**Search over biaxial strain in the (0001) plane for a wanted density of Hf2TeSe2S (P3m1)**

Calculations with PBE+D3(BJ) in GPAW determine the biaxial strain in the (0001) plane that brings the density of Hf2TeSe2S (P3m1) to 7.462 g/cm³ within 0.030 g/cm³. Calculations can be run at -2.4, -1.2, 0, +1.2 and +2.4 % and at no other settings.

Starting at −2.4 %, the result is 7.916 g/cm³.

The result is too high, and stretching a crystal usually lowers its density. The search therefore continues with 0 %, giving 7.612 g/cm³.

A straight line through the last two runs reaches the target at about +1.2 %. The nearest available setting, +1.2 %, gives 7.477 g/cm³.

The search is complete after three runs, as this result lies within tolerance.

The runs described above, in order:

| strain (%) | density (g/cm³) |
|---|---|
| −2.4 | 7.916 |
| 0 | 7.612 |
| 1.2 | 7.477 |